I searched for the strain along [001] under uniaxial stress that gives YScAlInN4 (Cm) a volume per atom of 12.01 Å³, accepting a deviation of 0.02 Å³. All runs used r2SCAN with VASP 6.6.1. No settings other than -2.4, -1.2, 0, +1.2 and +2.4 % can be used for the runs.

At 0 %, the calculation gives 12.09 Å³. At this point the result is too high. It is known that stretching a crystal usually gives it more volume, so the search moves to −1.2 %. This gives 12.01 Å³. With the result inside the tolerance, the search stops at this point.